Finding the biaxial strain in the (001) plane that gives Y2Mg3As4 (P-43m) a desired density

We next determine the biaxial strain in the (001) plane that gives Y2Mg3As4 (P-43m) a density of 3.403 g/cm³, within 0.004 g/cm³, through a series of PBE calculations in VASP. Runs are available at -0.75, 0, +0.75 and +1.5 % and at no other settings.

At 0 %, the starting point, the result is 3.460 g/cm³.

The value so far is too high. Since stretching a crystal usually lowers its density, the next run moved to +1.5 %, which gave 3.402 g/cm³. The result falls within the tolerance, so this setting is the one we keep.